The question taken up next concerns Sc4AlN5 (C2/m): which thickness of a film with (100) faces gives it a work function of 3.197 eV, to within 0.010 eV? It is settled by calculations with PBE in VASP. Calculations are available at 4.5, 9.1, 13.6 and 18.2 Å and at no other settings.

The first run, at 9.1 Å, gives 3.365 eV.

Because one result cannot indicate the direction, and this one lies above the target, a second point at 13.6 Å is calculated. It comes out at 3.225 eV.

The last step went in the right direction but not far enough, so the next run goes further, to 18.2 Å. It gives 3.201 eV.

With this result inside the tolerance, the search stops here, having taken three runs.